Using PET-OMat-S in UPET, we calculate the Young's modulus of 13 crystals of four elements one by one until one reaches 325.3 GPa within 7.0 GPa. Earlier calculations give the following volume per atom for the candidates:

| candidate | volume per atom (Å³) |
|---|---|
| Ti4Al2BiSb (Pmm2) | 18.527 |
| NiCu2Ru3Mo2 (C222) | 13.436 |
| GeSn4PbTe6 (C2/m) | 32.356 |
| LiInCdNi (F-43m) | 16.226 |
| Sm2AgAuSb4 (P-4m2) | 25.161 |
| Hf2Ni8AsP3 (Amm2) | 12.429 |
| BaSrCd4Si4 (Cm) | 23.981 |
| Y2ScIn5N8 (Pm) | 13.294 |
| In3Ni6Cu2Ag (P-6m2) | 15.996 |
| ZrNbCN (P3m1) | 11.806 |
| Li4SiGeS6 (P1) | 20.265 |
| Mg4ZnCd3Te8 (R3m) | 34.543 |
| NbAlRhW (P4mm) | 15.835 |

Among crystals of four elements, a larger volume per atom has mostly gone with a lower Young's modulus in earlier results, and the choice follows this. Starting with LiInCdNi, we obtain a Young's modulus of 93.9 GPa. Since the value is too low, we pick ZrNbCN, whose volume per atom is smaller at 11.806 Å³. The result is 325.5 GPa. With the target, 325.3 GPa, met, this is the crystal sought. The search ends after two runs.